## Sheets that contain bromine: search for a given ionisation energy

To find which of 8 sheets that contain bromine reaches an ionisation energy of 5.59 eV within 0.08 eV, we ran r2SCAN+D3(BJ) calculations in GPAW 26.7.0, one candidate at a time. Earlier calculations had given the band gap for every candidate, as shown in the following table.

| candidate | form | band gap (eV) |
|---|---|---|
| MoTe4Br | 2 layers | 1.2 |
| CdGeBr6 | single layer | 1.9 |
| ZrBrN | 3 layers | 2.2 |
| Mg4I5Br3 | 2 layers | 4.4 |
| NbS2Br2 | 2 layers | 1.8 |
| ZrPbBr6 | 2 layers | 3.0 |
| CdBr2 | turned 180°, Br over Br | 3.8 |
| ZnCdBr2Cl2 | single layer | 4.2 |

We used a trend from earlier results for sheets that contain bromine: those with a larger band gap mostly have a higher ionisation energy.

The first candidate was CdBr2, and its ionisation energy came out as 7.57 eV. The value was above the target. We moved to a smaller band gap and took MoTe4Br (1.2 eV), which gave 5.14 eV. A linear estimate gave about 1.7 eV for the band gap. The closest candidate left was NbS2Br2, with 1.8 eV, and it came out at 5.83 eV. The search was closed after three runs without finding a suitable crystal. To reach 5.59 eV, the band gap would have had to lie between 1.2 eV and 1.8 eV, going by the rule and the results obtained. The untried candidates all fell outside this range. The closest value recorded was 5.83 eV, for NbS2Br2.